At which biaxial strain in the (0001) plane does the volume per atom of Ti3GeC2 (P6_3/mmc) come to 11.874 Å³, within 0.030 Å³? This was determined from PBEsol calculations performed in the unnamed plane-wave code. Runs are available at -1.5, -0.75, 0, +0.75 and +1.5 % and at no other settings.

The first run was performed at 0 % and gave 12.002 Å³. The current result was too high, and given that stretching a crystal usually gives it more volume, the appropriate next setting was -0.75 %. This run returned 11.873 Å³.

With this value inside the tolerance, the search was concluded. By interpolation, the precise value of 11.874 Å³ corresponds to about -0.744 %.